## Tuning HfWO5 (Pmn2_1) to a wanted density by varying the strain along [100] under uniaxial stress

We want the strain along [100] under uniaxial stress at which HfWO5 (Pmn2_1) has a density of 7.299 g/cm³, give or take 0.005 g/cm³. The runs below use PBE in VASP 6.6.1. Only the following settings are available for the runs: -3.6, -2.4, -1.2 and 0 %.

Starting at 0 %, the run gives 7.223 g/cm³.
At this point the result is too low. The physics helps here: stretching a crystal usually lowers its density. So -2.4 % is the sensible next step, and it returns 7.296 g/cm³.
That is within the tolerance, so the search stops here.